The question addressed by these PBEsol calculations in VASP 6.6.1 is at which pressure the lattice parameter a of LaCuS2 (P2_1/c) equals 6.4870 Å, within a tolerance of 0.0300 Å. Only the settings 0, 4, 8 and 16 GPa were available for the runs.

A first calculation at 16 GPa returns 5.8813 Å.
At this point the result is too low. It is known that pressure usually shortens the lattice parameters. This points the search toward 8 GPa, where the value is 6.1676 Å.
From the last two runs, a linear estimate puts the target at about -0.9 GPa. The closest setting available is 0 GPa, and there the result is 6.4926 Å.
Since this falls within the tolerance, the search is finished.